**Zr4N3 (R3m): adjusting the biaxial strain in the (0001) plane to match a given volume per atom**

Here is a search problem. For Zr4N3 (R3m), at which biaxial strain in the (0001) plane does the volume per atom come to 13.52 Å³ within 0.03 Å³? The runs use PBEsol in VASP. Only the settings -1.6, -0.8, 0, +0.8 and +1.6 % are open to us, so we work with these.

Run one is at -0.8 % and yields 13.37 Å³. The current value is too low, and stretching a crystal usually gives it more volume. Both together point to 0 % as the next setting. Running it gives 13.52 Å³. That is close enough to the target of 13.52 Å³, and we can stop.